Finding the pressure that gives PaBa2YO6 (Fm-3m) a chosen lattice parameter a

At which pressure does the lattice parameter a of PaBa2YO6 (Fm-3m) reach 8.597 Å, within 0.010 Å? Calculations with PET-MAD-S 1.6 in UPET 0.3.1 answer this. Calculations are available only at 0, 2.5, 5 and 10 GPa.

At 0 GPa, the first result is 8.794 Å.
The result so far was too high. Since pressure usually shortens the lattice parameters, the next run used 5 GPa. It gave 8.684 Å.
A straight line through the last two runs reaches the target at about 9.0 GPa. The nearest available setting is 10 GPa. It gives 8.592 Å.
The value is within the tolerance of the target, so the search stopped.

The following table summarizes the runs. Their order is the order in which they were made.

| pressure (GPa) | a (Å) |
|---|---|
| 0 | 8.794 |
| 5 | 8.684 |
| 10 | 8.592 |